The question here is at which biaxial strain in the (0001) plane the volume per atom of LaCl3 (P6_3/m) reaches 28.00 Å³, within 0.08 Å³. We answer it with MACE-MPA-0 calculations in MACE. You can choose from 0, +1.2, +2.4 and +3.6 %. Other settings cannot be run.

We start at +3.6 % and get 28.55 Å³.

So far the value is too high, and stretching a crystal usually gives it more volume. That points to +2.4 % as the next setting, and it gives 28.14 Å³.

Still short of the target after a step in the right direction. At +1.2 %, further along, the value is 27.74 Å³.

The closest result is 28.14 Å³, from +2.4 %, but it is still outside the tolerance. The target 28.00 Å³ lies between the results for the neighbouring settings +1.2 % and +2.4 %, and a linear estimate places it at about +2.0 %.